Finding a target density of states near the Fermi level among films with (110) faces

We search among 11 films with (110) faces for one with a density of states near the Fermi level of 0.39 states/eV per atom within 0.02 states/eV per atom, computing one candidate after the other with r2SCAN in the unnamed plane-wave code. The table below lists the mean nearest-neighbour distance for each candidate, taken from earlier calculations.

| candidate | crystal structure | film | mean nearest-neighbour distance (Å) |
|---|---|---|---|
| Al6Ni5Ru5Si4(110) | – | 10 Å, Si at the surface | 2.4630 |
| Ta3WMo2(110) | P4/mmm | 9.0 Å | 2.7293 |
| Ti10Ta5Bi3Sb2(110) | – | 12 Å, Sb at the surface | 2.8032 |
| TiAlRu2(110) | P4/mmm | 6.4 Å | 2.5610 |
| WO2(110) | – | 10 Å, O at the surface | 1.9400 |
| NiSi2(110) | fluorite | 9.6 Å | 2.2986 |
| Al3NiRu(110) | I4mm | 6.5 Å | 2.4742 |
| La3InCu6Au2(110) | – | 7 Å, Au at the surface | 2.7182 |
| Hf6Al2CN(110) | C2/m | 12.7 Å | 2.3296 |
| VO2(110) | – | 13 Å, O at the surface | 1.8248 |
| Sc5As4Se(110) | I4/m | 6.0 Å | 2.6087 |

Earlier results on films with (110) faces guide the search. In that group, crystals whose mean nearest-neighbour distance is larger mostly have a higher density of states near the Fermi level.

We start with La3InCu6Au2(110), which gives 0.58 states/eV per atom. The value lies above the target, so the next candidate has a smaller mean nearest-neighbour distance: Al6Ni5Ru5Si4(110) at 2.4630 Å, giving 0.29 states/eV per atom. A linear estimate from the last two results suggests a mean nearest-neighbour distance of roughly 2.5510 Å. The closest remaining candidate is TiAlRu2(110) (2.5610 Å), which yields 0.80 states/eV per atom. A straight line through the last two results places the target at a mean nearest-neighbour distance of about 2.4822 Å. Among the remaining candidates, Al3NiRu(110) comes nearest, with 2.4742 Å, and gives 0.40 states/eV per atom. Al3NiRu(110) meets the target with 0.40 states/eV per atom, after four runs.